# Search among crystals that contain gallium for a set minimum optical phonon frequency

Target: a minimum optical phonon frequency of 22.20 cm⁻¹, within 3.00 cm⁻¹, for one of 12 crystals that contain gallium. Calculations are done one at a time with PBEsol in VASP 6.6.1.

For each candidate the table gives the mean atomic mass, which is known beforehand.

```json
[
  {"candidate": "Ga3AlAs4", "structure": "P3m1", "mean atomic mass (u)": 67},
  {"candidate": "AlGa2PN2", "structure": "I-4m2", "mean atomic mass (u)": 38},
  {"candidate": "AlGa3AsP3", "structure": "P3m1", "mean atomic mass (u)": 50},
  {"candidate": "Ga3Rh", "structure": "Cu3Au type", "mean atomic mass (u)": 78},
  {"candidate": "Al2GaBN4", "structure": "Pmm2", "mean atomic mass (u)": 24},
  {"candidate": "GaAgHg2Te4", "structure": "I-4", "mean atomic mass (u)": 136},
  {"candidate": "Ga3AsP2", "structure": "Imm2", "mean atomic mass (u)": 58},
  {"candidate": "Ga2InAsP2", "structure": "I-4m2", "mean atomic mass (u)": 65},
  {"candidate": "GaCuTeSe", "structure": "Cc", "mean atomic mass (u)": 85},
  {"candidate": "GaInCdS4", "structure": "P222", "mean atomic mass (u)": 61},
  {"candidate": "Ga2NiPt", "structure": "P4/mmm", "mean atomic mass (u)": 98},
  {"candidate": "Ga2InSb2As", "structure": "Imm2", "mean atomic mass (u)": 95}
]
```

Guide for the choice: in earlier results for crystals that contain gallium, a higher mean atomic mass mostly comes with a lower minimum optical phonon frequency.

First candidate: AlGa3AsP3, with a minimum optical phonon frequency of 55.54 cm⁻¹.

Since the value is too high, a crystal with a higher mean atomic mass is chosen next. This is Ga3Rh, with 78 u, and it gives 30.11 cm⁻¹.

On a linear estimate, the required mean atomic mass is about 87 u. The nearest remaining crystal, GaCuTeSe with 85 u, gives 60.41 cm⁻¹.

For GaCuTeSe the value went the wrong way. The mean atomic mass alone does not decide the outcome. To bring the value down, Ga2NiPt is chosen (mean atomic mass 98 u, higher). Result: 70.63 cm⁻¹.

Contrary to the guide, Ga2NiPt gives a result further from the target. The search goes on with the mean atomic mass as a rough pointer only. To bring the value down, GaAgHg2Te4 is chosen (mean atomic mass 136 u, higher). Result: 24.17 cm⁻¹.

Match found. The search ends with this crystal.